**Setting the shear modulus of WSi2 (I4/mmm) by varying the pressure**

Sought: the pressure that brings the shear modulus of WSi2 (I4/mmm) to 210.62 GPa, within 1.00 GPa. Each run uses PBEsol in VASP. The available settings are 0, 2.5, 5 and 10 GPa. No other setting can be run.

The first run, at 0 GPa, gives 199.63 GPa.

The first run used the setting at one end of the range, and its result was too low. Only settings on one side remain, so the next run used 5 GPa, which gave 210.57 GPa.

This is within the tolerance. The search is complete after two runs.